# Finding the biaxial strain in its plane at which BiSbTe2Se (single layer) reaches a given band gap

The aim was to find the biaxial strain in its plane at which the band gap of BiSbTe2Se (single layer) reached 1.01 eV, within 0.03 eV. Calculations with PBE in GPAW were used to answer this. Structural relaxation had been done earlier with PBEsol, and those structures were used as input. The set of settings at which runs could be made was restricted to -3, -1.5, 0, +1.5 and +3 %.

The search began at 0 %, which gave 0.80 eV. As the value fell short of the target and one run could not show the direction, a second run was made at -1.5 %. It returned 0.92 eV. From the last two runs, a linear estimate placed the target near -2.6 %. The nearest available setting, -3 %, gave 1.01 eV. This value was accepted as within the tolerance, which ended the search.